Using VASP with PBEsol, we search for the share of I replaced by Br at which the volume per atom of KI (rock salt) equals 39.77 Å³, allowing 0.40 Å³. Runs can be performed at 0, 25, 50, 75 and 100 %, but not at any intermediate setting.

We start at 75 %, which gives 37.48 Å³.

The result falls short of the target, and with one point the direction is unclear. At 25 % we obtain 41.40 Å³.

The last two runs suggest, on a straight line, a setting of about 46 %. We use 50 % and get 39.52 Å³.

The result falls within the tolerance, and no further runs are needed.